The aim is to find the biaxial strain in the (111) plane at which the minimum direct gap of RbZnF3 (cubic perovskite) comes to 4.673 eV, within 0.010 eV. Calculations with PBE in CP2K are used for this. The runs are restricted to the settings 0, +0.5, +1 and +1.5 %. Intermediate values cannot be computed.

The initial run at 0 % gives a value of 4.767 eV. Since the first run was made at an extreme setting and returned a value that was too high, the search can continue in one direction only. The next run used +0.5 % and gave 4.699 eV. Going further in the same direction, to +1 %, gives 4.632 eV. Since +0.5 % and +1 % are neighbours among the available settings and bracket the target of 4.673 eV without either meeting the tolerance, no suitable setting exists. The better of the pair is +0.5 %, which gives 4.699 eV. A linear fit between the two results puts the crossing at about +0.69 %.